Calculations with PBE+D3(BJ), run in Quantum ESPRESSO, are used here to find the shear strain between [11-20] and [1-100] that brings the mean nearest-neighbour distance of BiSbTe3 (R3m) to 3.0278 Å within 0.0020 Å. Here the choice is restricted: a run can be set up at 0, +2.25, +4.5 and +6.75 %, but nowhere else.

The first run, at 0 %, gives 3.0636 Å. With the first run at a limit of the range and its value too high, the remaining candidates all lie on one side. Trying +4.5 % next gives 3.0408 Å.

A linear estimate puts the target at about +7.1 %. With +6.75 % as the closest available setting, the calculation returns 3.0291 Å. With that, the target of 3.0278 Å is met within the tolerance after three runs.